# Identifying a crystal of specified band gap among crystals that contain aluminium

The question addressed is which of 11 crystals that contain aluminium reaches a band gap of 2.33 eV, within 0.08 eV. The band gap is obtained candidate by candidate from HSE06 calculations in VASP. Values of the mean nearest-neighbour distance from earlier calculations are listed below for all candidates.

```
candidate,mean nearest-neighbour distance (Å)
Al2Cu (I4/mmm),2.646
AlAgSe2 (P3m1),2.549
AlGaTeS2 (P4_3),2.341
LaAlAg2O4 (C2/m),2.023
LaAlO3 (R-3c),2.019
AlAgSe2 (I-42d),2.466
Al4GaSb2AsP2 (C2),2.465
AlCd2AuTe4 (I-42m),2.704
Al2GaP3 (Imm2),2.367
Sc2AlGa4InAs8 (Pm),2.492
NaAlCd2Te4 (I-42m),2.729
```

Among crystals that contain aluminium, a larger mean nearest-neighbour distance has in earlier results mostly gone with a smaller band gap, and the selection is guided accordingly.

1. The search begins with LaAlO3, which gives 5.50 eV.
2. Since the result is too high, the search moves to a larger mean nearest-neighbour distance. The candidate AlAgSe2 (P3m1), whose mean nearest-neighbour distance is 2.549 Å, gives 1.87 eV.
3. A linear estimate from the last two results places the target near a mean nearest-neighbour distance of 2.482 Å. The nearest remaining candidate is Sc2AlGa4InAs8, with 2.492 Å, which yields 1.20 eV.
4. For Sc2AlGa4InAs8 the result departs from the target rather than approaching it. The mean nearest-neighbour distance therefore cannot be the sole guide, and further candidates are examined. As the result falls short of the target, the next candidate should have a smaller mean nearest-neighbour distance. AlGaTeS2, at 2.341 Å, is chosen and yields 3.25 eV.
5. According to a linear estimate based on the last two results, the target corresponds to a mean nearest-neighbour distance of about 2.409 Å. Al2GaP3, at 2.367 Å, is the closest candidate remaining and gives 2.30 eV.

This result matches the target within the tolerance, so the crystal is the one being looked for. The search required five runs.